The question here is the biaxial strain in the (001) plane at which YNiC2 (Amm2) attains a Fermi velocity of 3.561 ×10⁵ m/s, within 0.020 ×10⁵ m/s, and it is answered by calculations with r2SCAN in GPAW 26.7.0. Runs could be performed at -3, -2, -1 and 0 % and at no other settings.

To begin with, a run at 0 % gives 3.962 ×10⁵ m/s.

With the first run placed at the extreme end of the range and its result too high, the search could only move in one direction. −2 % was therefore tried next, giving 3.699 ×10⁵ m/s.

Drawing a straight line through the last two results puts the target near −3.0 %, so the next run is at −3 %, the closest setting available. It gives 3.573 ×10⁵ m/s.

Since this is within the tolerance of the target value, the search was complete after three runs.